Target: a density of 7.981 g/cm³, within 0.200 g/cm³, among 13 crystals that contain carbon. Calculations run one candidate at a time, with LDA in CP2K. For guidance, the known mean atomic mass of all candidates:

| candidate | mean atomic mass (u) |
|---|---|
| Si2C (Cm) | 22.73 |
| Si5PbC6 (P3m1) | 34.97 |
| GeSnC2 (R3m) | 53.84 |
| MgCN2 (I-42d) | 16.08 |
| V2SnC (P6_3/mmc) | 58.15 |
| Si3SnC4 (P-43m) | 31.38 |
| SiPbC2 (P3m1) | 64.83 |
| Ge5C (I-4m2) | 62.53 |
| PbCN2 (R-3m) | 61.81 |
| CuTe2C2N2 (C2/m) | 52.97 |
| Ti4CN3 (Pm-3m) | 30.69 |
| CrCS (Pmn2_1) | 32.02 |
| MgSn3C4N8 (R-3m) | 33.78 |

For crystals that contain carbon, earlier calculations found a higher density mostly where the mean atomic mass is higher. The next candidate is picked on that basis.

1. The first candidate is V2SnC. Its density comes out as 7.528 g/cm³.
2. That is below the target, so the next candidate should have a higher mean atomic mass: Ge5C, whose mean atomic mass is 62.53 u. It gives 5.784 g/cm³.
3. Contrary to the rule of thumb, Ge5C moved away from the target, so the mean atomic mass is not all that matters. The search continues. Since the value is too low, SiPbC2 is tried next for its higher mean atomic mass of 64.83 u. It gives 8.060 g/cm³.

Found after three runs: this crystal is within the tolerance of the target value.